# The biaxial strain in the (001) plane at which ZnCdSeS (Pmm2) attains a specified volume per atom

The volume per atom of ZnCdSeS (Pmm2) is to be brought to 24.60 Å³, within 0.03 Å³, by adjusting the biaxial strain in the (001) plane. All runs use PBE in CP2K. Calculations are available only at the following settings: -1.6, -0.8, 0, +0.8 and +1.6 %.

The search begins at 0 %, which gives 24.89 Å³.

At this stage the result is too high. It is known that stretching a crystal usually gives it more volume. The search therefore moves to −0.8 %, where the value is 24.74 Å³.

From the last two runs, a linear estimate puts the target at approximately −1.55 %. The nearest setting that can be used is −1.6 %, which gives 24.58 Å³.

The target is thereby reached within the tolerance, which ends the search after a total of three runs.